Calculations with PBEsol, performed with GPAW 26.7.0, are used to establish at which strain along [110] under uniaxial stress the density of CdSn3Pb2Te6 (P4/mmm) comes to 7.388 g/cm³ within 0.007 g/cm³. The settings open to calculation are restricted to -1, -0.5, 0, +0.5 and +1 %.

The search is begun at 0 %, where 7.357 g/cm³ is obtained.

The value obtained so far is too low. Since stretching a crystal usually lowers its density, the next run is made at -1 %, which gives 7.423 g/cm³.

From a straight line through the two most recent results, the target is expected at about -0.47 %. At -0.5 %, the closest setting available, 7.389 g/cm³ is obtained.

This value lies within the tolerance of the target, so the search is concluded after three runs.